Screening crystals that contain silicon by maximum zone-centre phonon frequency without LO shift

We look for a crystal with a maximum zone-centre phonon frequency without LO shift of 313.42 cm⁻¹, within 30.00 cm⁻¹. There are 11 crystals that contain silicon to choose from. Each candidate is calculated on its own, with PBE in VASP.

Earlier calculations provide one more number per candidate, the mean nearest-neighbour distance. See the table.

| candidate | mean nearest-neighbour distance (Å) |
|---|---|
| HfSi2 (I4/mmm) | 2.68 |
| NiRuSiGe (P2_1) | 2.42 |
| MgSiN2 (R3m) | 1.79 |
| SiC3 (P6_3mc) | 1.66 |
| Li2CdSiS4 (I-4) | 2.28 |
| Pd5PtSi3 (Amm2) | 2.47 |
| Sr2SiCO6 (R32) | 1.66 |
| NiSi (P2_13) | 2.37 |
| SnSiO4 (I4_1md) | 1.82 |
| HfSiGe2 (P-4m2) | 2.50 |
| SiO2 (P6_222) | 1.62 |

We use a trend from earlier results. In crystals that contain silicon, a larger mean nearest-neighbour distance usually comes with a lower maximum zone-centre phonon frequency without LO shift. First we calculate Pd5PtSi3. Its maximum zone-centre phonon frequency without LO shift is 360.75 cm⁻¹. The result is too high. Next comes a crystal with a larger mean nearest-neighbour distance. We take HfSiGe2 (2.50 Å) and get 317.52 cm⁻¹. This is the crystal we were looking for.